At which biaxial strain in the (001) plane does the volume per atom of BaPd2AsP (P4/mmm) come to 22.15 Å³, give or take 0.02 Å³? We answer this with MACE-MPA-0 runs in MACE 0.3.16. The available settings are limited to 0, +1, +2 and +3 %, and the answer must be sought among these.

We started at 0 % and got 21.86 Å³. +1 % is the next setting to try, since the current value is too low and stretching a crystal usually gives it more volume. It comes out at 21.99 Å³. Going by a linear estimate, about +2.2 %. The nearest setting is +2 %, giving 22.14 Å³. This falls within the tolerance of the target, and the search ends after three runs.